The aim is to find the biaxial strain in the (001) plane at which ScN (rock salt) attains a volume per atom of 11.964 Å³ (tolerance 0.040 Å³). Calculations with PBE in CP2K are used to answer this. Only the settings 0, +1.5, +3 and +4.5 % are accessible to the calculations.

A first calculation is made at 0 %, with the result 11.486 Å³.

At this stage the result is too low. It is known that stretching a crystal usually gives it more volume. The search therefore moves to +3 %, where the value is 11.992 Å³. The target is thereby reached within the tolerance, which ends the search after a total of two runs.